At which biaxial strain in the (010) plane does the volume per atom of ThOs2B2 (Fddd) reach 14.97 Å³, within 0.01 Å³? This is answered here by calculations with PBEsol in the unnamed plane-wave code. The data set covers the settings 0, +0.5, +1 and +1.5 % and no others.

A first calculation at +1.5 % yields 15.16 Å³.

Because stretching a crystal usually gives it more volume, a result that is too high tells us which side to search on. The next run uses +0.5 % and gives 14.97 Å³.

The value is within the tolerance, which completes the search after two runs.